# Finding the biaxial strain in the (110) plane that gives MgScAg2 (Heusler) the wanted Fermi velocity

Problem: at which biaxial strain in the (110) plane does the Fermi velocity of MgScAg2 (Heusler) reach 5.240 ×10⁵ m/s, to within 0.007 ×10⁵ m/s? We answer this with PBEsol calculations in GPAW. Keep in mind that calculations are available only at -3.6, -2.4, -1.2 and 0 %, so the answer has to be one of these settings.

At 0 %, the first calculation yields 5.262 ×10⁵ m/s. Result of the first run, at an extreme setting: too high. Settings on one side are therefore excluded, and -2.4 % is run next. It gives 5.196 ×10⁵ m/s. From the last two runs, a linear estimate gives roughly -0.8 %. The closest available choice is -1.2 %, where we find 5.238 ×10⁵ m/s. The result lies within the tolerance, and we are done.